We look among 8 films that contain oxygen for one with an ionisation energy of 4.7 eV, to within 0.1 eV. Each candidate is calculated separately with PBEsol in VASP 6.6.1. Earlier calculations give the following values of mean nearest-neighbour distance for the candidates:

| candidate | crystal structure | film | mean nearest-neighbour distance (Å) |
|---|---|---|---|
| BaSrPdO3(001) | – | 13 Å, Ba at the surface | 2.198 |
| HfSiO4(010) | Cmmm | 9.8 Å | 1.853 |
| Al2O3(11-20) | R-3c | 4.8 Å | 1.808 |
| GeSnO4(100) | Pmn2_1 | 4.6 Å | 1.816 |
| MgSnO2(010) | P2_1/m | 5.3 Å | 2.014 |
| GaInO3(100) | C2/m | 6.4 Å | 1.914 |
| YCuSO(11-20) | R3m | 5.7 Å | 2.119 |
| InCuO2(11-20) | P3m1 | 3.4 Å | 1.946 |

Among films that contain oxygen, a larger mean nearest-neighbour distance has mostly gone with a lower ionisation energy in earlier results, and this guides which candidate to try next.

Run 1: YCuSO(11-20), giving 3.9 eV. To bring the value up toward the target, we try a smaller mean nearest-neighbour distance. MgSnO2(010), at 2.014 Å, gives 4.5 eV. The last two results, joined by a straight line, indicate a mean nearest-neighbour distance of about 1.979 Å. The next candidate is therefore InCuO2(11-20), whose mean nearest-neighbour distance of 1.946 Å is closest, and the calculation gives 5.1 eV. The search ends without a result. Its guiding rule points to a mean nearest-neighbour distance in the range 1.946 Å to 2.014 Å, but the list of untried candidates contains nothing in that range. For reference, the closest value obtained was 4.5 eV, for MgSnO2(010).